Tuning the uniaxial stress of Si3N4 (I-43d) through the strain along [111] under uniaxial stress

The aim is to find the strain along [111] under uniaxial stress at which the uniaxial stress of Si3N4 (I-43d) reaches 7.91 GPa, within 0.80 GPa. Calculations with PET-OMat-S+D3(BJ) in UPET are used to answer this. The choice is limited to -1.5, -0.75, +0.75 and +1.5 %, because runs were possible only at these settings.

We start at -0.75 %, which gives -3.89 GPa. Up to this point the value was too low. It is known that more stretching needs more tensile stress, so the search moved to +1.5 % and obtained 7.48 GPa. This is within the tolerance, so the search ended after two runs.